Target: a volume per atom of 15.227 Å³, within 0.400 Å³, among 14 crystals that contain lanthanum. Candidates are calculated one at a time with PBEsol in VASP 6.6.1. For each candidate the mean atomic mass is known in advance:

| candidate | mean atomic mass (u) |
|---|---|
| La2YAlO6 (P2_1) | 49 |
| LaLuTa2O8 (P2) | 67 |
| LaYV2O8 (I-4m2) | 38 |
| LaYO3 (Pnma) | 55 |
| LaRhAs (I4_1md) | 106 |
| LaGaAu2O4 (C2/m) | 83 |
| CaLaNi2C6 (Fm-3m) | 37 |
| LaLuO3 (I4/mcm) | 72 |
| La2ScAlO6 (P-6m2) | 45 |
| LaFeO3 (P-3m1) | 49 |
| LaScS3 (P3m1) | 56 |
| LaRh3B2 (P6/mmm) | 78 |
| NaLaSn2O6 (Amm2) | 50 |
| LaAuSn (P6_3mc) | 152 |

For crystals that contain lanthanum, earlier results indicate that mean atomic masses and volumes per atom mostly rise together. Candidates are chosen accordingly.

1. The first candidate is CaLaNi2C6, with a volume per atom of 11.553 Å³.
2. That is too low. Next comes a crystal with a higher mean atomic mass: LaLuTa2O8, at 67 u. It gives 12.599 Å³.
3. From a straight line through the last two points, the target corresponds to a mean atomic mass of about 142 u. LaAuSn, at 152 u, comes nearest among those left and yields 25.208 Å³.
4. Linear estimate: target at mean atomic mass ≈ 85 u. The closest remaining candidate, LaGaAu2O4 at 83 u, gives 15.407 Å³.

This crystal is the one sought. Search complete.